We have 9 crystals that contain nitrogen to choose from. We want one with a mean nearest-neighbour distance of 2.482 Å, give or take 0.020 Å. Each candidate is calculated in turn with r2SCAN+rVV10 in the unnamed code. Each candidate comes with a known mean atomic mass, listed here:

```
candidate           mean atomic mass (u)
ScN (rock salt)                       29
InB2N3 (Fmm2)                         30
B2AsN (P-4m2)                         28
ZrHf2CN2 (Imm2)                       81
Al3GaSbN3 (P3m1)                      39
CrN (I4/mmm)                          33
Mn6NiPtN2 (P4/mmm)                    61
WMoN2 (P3m1)                          77
Cd4N (Pm-3m)                          93
```

To choose, we use what earlier results show for crystals that contain nitrogen. Those with a higher mean atomic mass mostly have a larger mean nearest-neighbour distance as well. Our first calculation is for Al3GaSbN3. It gives 2.008 Å. We are below the target. So we look for a higher mean atomic mass. ZrHf2CN2, at 81 u, gives 2.264 Å. That is too low. So next we pick a crystal with a higher mean atomic mass: Cd4N, at 93 u. It gives 2.484 Å. That is close enough to 2.482 Å. This crystal is the one we wanted.